The target is a maximum zone-centre phonon frequency without LO shift of 657.3 cm⁻¹, within 10.0 cm⁻¹. There are 8 crystals of space group P2/m to choose from. Candidates are calculated one by one, using PET-OMat-S in UPET.

For each candidate, the mean atomic mass is known in advance. It is shown below.

```
candidate  mean atomic mass (u)
Sc2AlInN4                    36
Fe2CoPt                      91
Co2CuAg3                     84
TiTaAl2                      71
Y3Sc2BN6                     38
Fe2CoNi                      57
Y4Sc3AlN8                    39
Fe2CoPd                      69
```

For crystals of space group P2/m, earlier results link two properties. When the mean atomic mass is higher, the maximum zone-centre phonon frequency without LO shift is mostly lower. The search follows this trend.

Start with Y4Sc3AlN8. The calculation gives 608.5 cm⁻¹. This lies below the target. A lower mean atomic mass should help. Sc2AlInN4 is taken next, with a mean atomic mass of 36 u. The result is 656.1 cm⁻¹. That is close enough to 657.3 cm⁻¹. So this crystal is the answer. It took two runs.